This search covers 12 crystals of three elements. The target is an effective electron mass of 0.44 mₑ, with a tolerance of 0.03 mₑ, and I calculate the candidates singly with LDA in Quantum ESPRESSO. The crystal structures used here had already been relaxed with PBE+D3(BJ) before I ran these calculations.

I start from earlier calculations, which give the band gap for every candidate:

| candidate | structure | band gap (eV) |
|---|---|---|
| Pd3P2S8 | P-3m1 | 1.36 |
| HfCdCl6 | R3 | 3.46 |
| ScAlO3 | R3m | 2.65 |
| AlGaO3 | R3m | 1.87 |
| ZrHfS4 | P-3m1 | 0.61 |
| LiAuI4 | P2_1/c | 0.44 |
| GeSeS | Ima2 | 0.94 |
| ZnB2I8 | P-3m1 | 0.33 |
| B4PN3 | P-6m2 | 0.31 |
| W4Te3Se5 | P3m1 | 0.41 |
| HfPtS4 | P2/m | 0.57 |
| HfNCl | R-3m | 2.11 |

For crystals of three elements, the effective electron mass is mostly larger where the band gap is larger, according to earlier results. This guided my choice. First I calculated HfCdCl6, and the effective electron mass is 1.21 mₑ. Above target, so the next candidate is GeSeS, with a smaller band gap of 0.94 eV. It gives 0.49 mₑ. From a linear estimate over the last two runs, the band gap should be about 0.77 eV. The closest remaining candidate is ZrHfS4 at 0.61 eV, which gives 0.55 mₑ. The rule of thumb failed for ZrHfS4, whose result moved away from the target. The band gap alone does not settle it, so the search continues. Since the result is too high, I moved to B4PN3, whose band gap is smaller at 0.31 eV. The result is 0.07 mₑ. A straight line through the last two results puts the target at a band gap of about 0.54 eV. Of the remaining candidates, HfPtS4 comes nearest (0.57 eV), and it gives 0.43 mₑ. I therefore ended the search here, since this is the crystal I set out to find.